This search goes through 8 films with (0001) faces that contain nitrogen, calculating one ionisation energy at a time with PBEsol in VASP, until one comes within 0.020 eV of 5.815 eV.

The mean nearest-neighbour distance of each candidate is known from earlier calculations and is listed below.

<table>
<tr><th>candidate</th><th>crystal structure</th><th>film</th><th>mean nearest-neighbour distance (Å)</th></tr>
<tr><td>Si3N4(0001)</td><td>–</td><td>7 Å, N at the surface</td><td>1.68</td></tr>
<tr><td>Si15Sb2N18(0001)</td><td>–</td><td>7 Å, Sb at the surface</td><td>1.79</td></tr>
<tr><td>Ga3NO3(0001)</td><td>P6_3/m</td><td>4.7 Å</td><td>1.80</td></tr>
<tr><td>Si15P2N18(0001)</td><td>–</td><td>7 Å, P at the surface</td><td>1.71</td></tr>
<tr><td>Sn3N4(0001)</td><td>P6_3/m</td><td>8.6 Å</td><td>2.01</td></tr>
<tr><td>Si15As2N18(0001)</td><td>–</td><td>7 Å, As at the surface</td><td>1.79</td></tr>
<tr><td>Ge3N4(0001)</td><td>P6_3/m</td><td>4.6 Å</td><td>1.79</td></tr>
<tr><td>Sr3GaN3(0001)</td><td>P6_3/m</td><td>5.4 Å</td><td>2.18</td></tr>
</table>

The choice of candidate is guided by earlier results for films with (0001) faces that contain nitrogen, in which a larger mean nearest-neighbour distance mostly came with a lower ionisation energy. For Ga3NO3(0001), the first candidate, the calculated ionisation energy is 5.463 eV. That is too low. Moving to a smaller mean nearest-neighbour distance, we take Si15P2N18(0001), whose mean nearest-neighbour distance is 1.71 Å. Its result is 5.828 eV. This result meets the tolerance, so this crystal is the one we wanted.